Finding a wanted volume per atom among crystals of space group C222

We search 10 crystals of space group C222 for a volume per atom of 12.7 Å³, within 0.5 Å³. Each candidate is calculated in turn with MACE-MPA-0 in MACE. For each candidate, the mean atomic mass is known in advance. The values are:

| candidate | mean atomic mass (u) |
|---|---|
| ZrHf2TaO8 | 63.10 |
| CuPdSn8 | 111.96 |
| HfSi2GeO8 | 36.27 |
| Al8Cu2PtRh | 53.41 |
| TiSi2O6 | 22.23 |
| GePb2O6 | 64.78 |
| HfTa2Si6 | 78.77 |
| AuPdSn8 | 125.31 |
| Ti3WO8 | 37.95 |
| Ti8CN3 | 36.41 |

The choice is guided by earlier results for crystals of space group C222. In these, the volume per atom is mostly larger where the mean atomic mass is higher. The first candidate is AuPdSn8. Its volume per atom comes out at 25.4 Å³. Too high. Next is Al8Cu2PtRh, whose mean atomic mass is lower at 53.41 u. The result is 15.4 Å³. A linear estimate from the last two results gives a mean atomic mass of about 34.00 u. The closest remaining candidate is HfSi2GeO8 (36.27 u), which gives 10.6 Å³. Linear estimate: a mean atomic mass of about 43.77 u. Nearest candidate left: Ti3WO8, with 37.95 u. Result: 12.3 Å³. This meets the target of 12.7 Å³. The search ends here.